# Finding the biaxial strain in the plane normal to [001] that gives MoS2 (P6_3/mmc) the wanted band gap

The question is simple to state: what biaxial strain in the plane normal to [001] gives MoS2 (P6_3/mmc) a band gap of 0.49 eV, to within 0.01 eV? Calculations with PBE+D3(BJ) in the unnamed code provide the answer. I can only run the calculation at the following settings: 0, +0.6, +1.2, +1.8, +2.4 and +3 %.

My first run is at +1.2 %. The result is 0.75 eV.

That is too high, and a single run does not tell me which way to go, so I make a second run at 0 %. It gives 0.77 eV.

The value moved away from the target. Going the other way, to +1.8 %, I get 0.70 eV.

The direction was right and the step too small. At +2.4 %, further on, the value is 0.60 eV.

A linear estimate based on the last two runs gives about +3.06 %. Since +3 % is the nearest setting available, I run it and find 0.49 eV.

This is within the tolerance, so the search ends here.